Al8C3N4 (R-3m): finding the pressure that gives the wanted lattice parameter c

We want the lattice parameter c of Al8C3N4 (R-3m) to be 55.665 Å, give or take 0.050 Å. The setting we change is the pressure. Each run is a MACE-MPA-0 calculation in MACE 0.3.16. The calculations can be done at 0, 2.5, 5 and 10 GPa. No other settings are available.

Our first setting is 0 GPa. It gives 55.946 Å. With the value too high, we look to what we know: pressure usually shortens the lattice parameters. This points to 5 GPa, which gives 55.425 Å. A straight line through the last two runs reaches the target at about 2.7 GPa. The nearest available setting is 2.5 GPa. It gives 55.682 Å. This is close enough to the target of 55.665 Å, and we stop after three runs.